Which of 13 crystals of space group Cm has a Debye temperature of 620.10 K, within 10.00 K? To answer this, the Debye temperature is calculated candidate by candidate at the SevenNet-0 level using SevenNet. For each candidate, the volume per atom is already available from earlier calculations and is reported below.

| candidate | volume per atom (Å³) |
|---|---|
| Ti3VO8 | 12.2 |
| Hf3Nb3CrN7 | 11.2 |
| YSc3ZrHfO10 | 14.4 |
| In2Se2S | 30.4 |
| Cs3Mg3BrCl8 | 29.3 |
| Ga2Se2S | 24.9 |
| Mg2SiGeO6 | 10.9 |
| Al2In3BP6 | 21.5 |
| ZrHf4W3C8 | 11.8 |
| TaNb2Al7Co2 | 15.2 |
| Al2Se2S | 24.7 |
| Al3Co2Ag | 13.6 |
| HfTiNb2Si8 | 15.3 |

Among crystals of space group Cm, previous calculations show that a larger volume per atom generally accompanies a lower Debye temperature. The selection is informed by this correlation.

1. HfTiNb2Si8 is calculated first and gives 376.87 K.
2. With the value too low, a smaller volume per atom is sought, and Mg2SiGeO6 (10.9 Å³) is selected. It returns 620.13 K.

This crystal thus satisfies the target, and the search ends after two runs in total.